**Effective electron mass across crystals that contain nitrogen: a screening study**

This search covers 11 crystals that contain nitrogen, and the aim is an effective electron mass of 0.84 mₑ within 0.03 mₑ. Candidates are calculated one by one with mBJ in VASP 6.6.1. All calculations start from structures previously relaxed with PBE. For each candidate, the minimum direct gap is already known from earlier calculations:

<table>
<tr><th>candidate</th><th>minimum direct gap (eV)</th></tr>
<tr><td>Al6P5N (C222)</td><td>2.0</td></tr>
<tr><td>Y3Si6N11 (P4bm)</td><td>4.2</td></tr>
<tr><td>AlB2N3 (Imm2)</td><td>4.7</td></tr>
<tr><td>ZrGe2N4 (R3m)</td><td>1.8</td></tr>
<tr><td>Sc2AlGaN4 (Pmm2)</td><td>2.8</td></tr>
<tr><td>Si2PbN4 (I-42d)</td><td>1.6</td></tr>
<tr><td>YGaInN3 (I4mm)</td><td>1.3</td></tr>
<tr><td>Mg4Hf2SiSnN8 (P1)</td><td>3.8</td></tr>
<tr><td>GaN (zinc blende)</td><td>2.7</td></tr>
<tr><td>MgSiN2 (Pna2_1)</td><td>5.7</td></tr>
<tr><td>ScInN2 (R-3m)</td><td>3.4</td></tr>
</table>

Among crystals that contain nitrogen, a larger minimum direct gap has mostly gone with a larger effective electron mass in earlier results. The choice of candidates follows this trend.

A first calculation, for Al6P5N, yields an effective electron mass of 0.34 mₑ. With the result too low, ScInN2 is chosen for its larger minimum direct gap of 3.4 eV. It yields 0.86 mₑ. That value lies close enough to 0.84 mₑ, and this crystal ends the search after two runs.